We seek the share of S replaced by Te at which Sn2SeS3 (single layer) attains a formation energy of -0.40 eV/atom to within 0.02 eV/atom, determining it through PBEsol calculations in VASP 6.6.1. Only the settings 0, 16.7, 50, 83.3 and 100 % are accessible to the calculations, which restricts the comparison to these points.

The search begins at 50 %, where the result is -0.23 eV/atom.

Being too high, the value calls for a second run to find the direction, and at 83.3 % this yields -0.14 eV/atom.

Reversing direction after a step the wrong way, the search continues at 16.7 % and obtains -0.34 eV/atom.

The last step did not go far enough, so the search advances to 0 %, obtaining -0.40 eV/atom.

This lies within the tolerance, and the search ended there.

All of the runs mentioned in this section appear in the table below, listed in the order they were performed.

| share replaced (%) | formation energy (eV/atom) |
|---|---|
| 50 | -0.23 |
| 83.3 | -0.14 |
| 16.7 | -0.34 |
| 0 | -0.40 |